For NbSi4Ge2C3 (P3m1), we search for the pressure that brings the density to 4.88 g/cm³, accepting any result within 0.02 g/cm³. All runs use SevenNet-l3i5 in SevenNet. Runs are available at 0, 3, 6, 9 and 12 GPa and at no other settings.

Starting at 3 GPa, we get a result of 4.67 g/cm³. The value obtained so far is too low. Since pressure raises the density, the next run uses 6 GPa, which gives 4.77 g/cm³.

Fitting a straight line through the last two runs, we expect the target near 9.3 GPa. The closest setting available is 9 GPa, and there the result is 4.87 g/cm³. The target is reached at 9 GPa, where the result is 4.87 g/cm³. In total the search needed three runs.